Adjusting share of C replaced by Ge to reach a target volume per atom in SiC (P6_3mc)

This search looks for the share of C replaced by Ge that brings the volume per atom of SiC (P6_3mc) to 15.8 Å³ within 0.6 Å³. All runs use PBE in Quantum ESPRESSO 7.5. We can run the calculations at 0, 25, 50, 75 and 100 %, and at no other settings.

The first run, at 0 %, gives 10.5 Å³. Too low at the extreme setting means the remaining settings are all on one side. The next run uses 25 % and returns 13.4 Å³.

Using a straight line through the two latest results gives about 46 %, and the run at 50 %, the nearest setting, gives 15.5 Å³. Here the result falls within the tolerance around the target 15.8 Å³, and the search ends.